Our aim was to identify, among 10 crystals of space group R-3m, a crystal with an elastic constant C33 of 359 GPa to within 10 GPa. Each candidate's elastic constant C33 was calculated in turn with SevenNet-l3i5+D3(BJ) in SevenNet 0.13.0. The table below lists the mean nearest-neighbour distance of the candidates, taken from calculations carried out earlier.

```json
[
  {"candidate": "Bi2Se3", "mean nearest-neighbour distance (Å)": 2.9057},
  {"candidate": "Ge5SnN8", "mean nearest-neighbour distance (Å)": 1.9555},
  {"candidate": "Ba2SrNb2O8", "mean nearest-neighbour distance (Å)": 2.0268},
  {"candidate": "Zr3HfS8", "mean nearest-neighbour distance (Å)": 2.5492},
  {"candidate": "In2S3", "mean nearest-neighbour distance (Å)": 2.5800},
  {"candidate": "Li3AgF4", "mean nearest-neighbour distance (Å)": 2.0700},
  {"candidate": "BiSbTeSe2", "mean nearest-neighbour distance (Å)": 2.9103},
  {"candidate": "Bi8Se9", "mean nearest-neighbour distance (Å)": 2.9264},
  {"candidate": "Sc4InN5", "mean nearest-neighbour distance (Å)": 2.2511},
  {"candidate": "Si5PbN8", "mean nearest-neighbour distance (Å)": 1.8504}
]
```

Within crystals of space group R-3m, earlier results show the mean nearest-neighbour distance and the elastic constant C33 moving in opposite directions for the most part, with a larger mean nearest-neighbour distance mostly meaning a lower elastic constant C33, and this informed the order of the search.

The first candidate was Ba2SrNb2O8, whose elastic constant C33 came out as 188 GPa. That was lower than wanted, so the search continued with Si5PbN8, which has a smaller mean nearest-neighbour distance at 1.8504 Å. Its result was 366 GPa. With this result the sought crystal had been found, and no further candidates were examined.